The aim is to find, among 9 crystals that contain gallium, one with a formation energy of -0.093 eV/atom, within 0.020 eV/atom. Candidates are calculated one after another with PBEsol in the unnamed plane-wave code.

The table below gives the mean atomic mass of each candidate, known in advance.

| candidate | structure | mean atomic mass (u) |
|---|---|---|
| Al2Ga2SiO8 | C2/m | 26.9 |
| AgGaS2 | P3m1 | 60.4 |
| GaIn3Sb3P | Pmm2 | 101.3 |
| AlGaRu2 | Heusler | 74.7 |
| GaNi5P | P4/mmm | 56.3 |
| AlGaInN3 | Cm | 42.3 |
| AlGa2In3As6 | P1 | 80.0 |
| GaInAg2TeSe3 | P1 | 95.6 |
| Al3GaSb3P | R3m | 68.4 |

Earlier results for crystals that contain gallium show that those with a higher mean atomic mass mostly have a higher formation energy. This guides the choice of the next candidate.

First comes AlGa2In3As6, with a formation energy of -0.263 eV/atom. Too low. The search moves to a higher mean atomic mass and takes GaInAg2TeSe3 (95.6 u). Its result is -0.341 eV/atom. Contrary to the rule of thumb, GaInAg2TeSe3 takes the value away from the target. So the mean atomic mass does not settle everything. The search proceeds. Since the value is too low, GaIn3Sb3P is chosen next for its higher mean atomic mass, 101.3 u. It gives -0.088 eV/atom. The result meets the target value -0.093 eV/atom. This crystal is the one sought, found after three runs.